I wanted to find out which of 12 crystals that contain nitrogen had a maximum zone-centre phonon frequency without LO shift of 878.97 cm⁻¹, within 20.00 cm⁻¹. The candidates were calculated one at a time with PBE+D3(BJ) in GPAW.

From earlier calculations, the mean nearest-neighbour distance of every candidate was already known. These values are listed below.

\begin{tabular}{lr}
\hline
candidate & mean nearest-neighbour distance (Å) \\
\hline
Ca2N (R-3m) & 2.413 \\
Li5GaTeN2 (P4/mmm) & 2.086 \\
ZnGeN2 (R3m) & 1.887 \\
InBN2 (P-4m2) & 1.779 \\
Al2PN (P-6m2) & 2.113 \\
AlBPN (P-6m2) & 1.828 \\
GaN (zinc blende) & 1.980 \\
Ti2BrN2Cl (Pmm2) & 2.176 \\
Zn2IN (P3m1) & 2.145 \\
B2PN (Cmm2) & 1.559 \\
ZnSnN2 (R3m) & 2.044 \\
TiBrN (Pmmn) & 2.200 \\
\hline
\end{tabular}

Since earlier results for crystals that contain nitrogen mostly paired a larger mean nearest-neighbour distance with a lower maximum zone-centre phonon frequency without LO shift, this was used to decide which candidate to try. The first calculation was for GaN, and the result was 572.51 cm⁻¹. To bring the value up, a candidate with a smaller mean nearest-neighbour distance was needed. The choice was InBN2, at 1.779 Å, and its result was 881.95 cm⁻¹. The result was within the tolerance, so this crystal was the one looked for.